Finding the strain along [1-100] under uniaxial stress that gives AlNi (R-3m) a chosen Fermi velocity

The goal is a Fermi velocity of 6.37 ×10⁵ m/s for AlNi (R-3m), with a tolerance of 0.01 ×10⁵ m/s. We vary the strain along [1-100] under uniaxial stress and calculate each case with PBE in SIESTA 5.4.2. Before these calculations, each structure had been relaxed with PBEsol. Runs can only be made at -1.6, -0.8, 0, +0.8 and +1.6 %.

A first calculation at 0 % gives 6.32 ×10⁵ m/s. That is too low. One run does not show which way to go, so a second run follows at +0.8 %. It gives 6.35 ×10⁵ m/s. The last two runs define a straight line. It meets the target at about +1.33 %, so we take the nearest setting, +1.6 %. The result is 6.37 ×10⁵ m/s. The result lies within the tolerance, so no further runs are needed.